**Finding the biaxial strain in the (100) plane that gives BiSBr (Pnma) the wanted effective electron mass**

This memo describes a search for the biaxial strain in the (100) plane at which BiSBr (Pnma) has an effective electron mass of 0.387 mₑ, within 0.003 mₑ. Each run is a calculation with PBE+D3 in SIESTA. Only the settings -3, 0, +1.5 and +3 % can be used for the calculations.

A first run at 0 % gives 0.376 mₑ.

This is too low, and one run alone does not show which way to go, so a second run is made at +1.5 %. It gives 0.386 mₑ.

That is within the accepted range of the target, so the search finishes here.